This section determines the biaxial strain in the (001) plane at which Pd (fcc) has a volume per atom of 14.444 Å³, within 0.006 Å³, using PBEsol in SIESTA. Calculations can only be run at 0, +0.75, +1.5 and +2.25 %.

A first run at +2.25 % results in 14.564 Å³.

So far the value is too high. Since stretching a crystal usually gives it more volume, the next setting lies on the side that corrects this, and +1.5 % gives 14.519 Å³.

According to a straight line through the last two runs, about +0.25 % should meet the target. The run at 0 %, the closest setting, gives 14.446 Å³.

This lies within the tolerance, and the search ends here.